The task was to find the strain along [0001] under uniaxial stress at which the volume per atom of In2SeS (R3m) reached 27.499 Å³, within 0.030 Å³. This was determined with PBE+D3(BJ) calculations in VASP 6.6.1. No runs could be made outside the settings -1.5, -0.75, 0, +0.75 and +1.5 %.

The starting point was 0 %. The result was 27.762 Å³. The last result was too high. The next setting, -0.75 %, was chosen on the side indicated by the fact that stretching a crystal usually gives it more volume. It gave 27.621 Å³. A straight-line estimate through the last two results gave roughly -1.40 %. Rounded to the nearest available setting, -1.5 %, this yielded 27.485 Å³. This satisfied the target value, 27.499 Å³, within the tolerance. The search was stopped after three runs.

A complete log of the runs, in order of execution, follows.

```
strain (%),volume per atom (Å³)
0,27.762
-0.75,27.621
-1.5,27.485
```